### Screening of crystals of space group R-3m for a wanted formation energy

Which of 14 crystals of space group R-3m has a formation energy of -1.454 eV/atom, within 0.090 eV/atom, is determined with r2SCAN+D3(BJ) in GPAW 26.7.0, the formation energy being calculated for one candidate at a time. The candidates are listed below together with their mean nearest-neighbour distance, taken from earlier calculations.

| candidate | mean nearest-neighbour distance (Å) |
|---|---|
| GaP | 2.29 |
| Bi2Te3 | 3.10 |
| LiBiF4 | 2.21 |
| NbS2 | 2.47 |
| CdCl2 | 2.64 |
| In2S3 | 2.57 |
| CsRbH2 | 3.04 |
| AgBiF4 | 2.35 |
| Sr2N | 2.60 |
| B4PN3 | 1.51 |
| Bi2Se3 | 2.90 |
| NaBiF4 | 2.33 |
| Ca2N | 2.42 |
| In2Se3 | 2.70 |

Earlier results for crystals of space group R-3m indicate that a larger mean nearest-neighbour distance mostly comes with a higher formation energy, and the candidates are chosen with this in mind.

A formation energy of -2.695 eV/atom is obtained for the first candidate, NaBiF4. This is too low, so a crystal with a larger mean nearest-neighbour distance is taken next: Bi2Se3, with 2.90 Å. It gives -0.435 eV/atom. The last two results, joined by a straight line, suggest a mean nearest-neighbour distance of about 2.64 Å. Among those left, CdCl2 (2.64 Å) is closest, and it gives -1.405 eV/atom. The target is met by this crystal, so no further candidates are examined.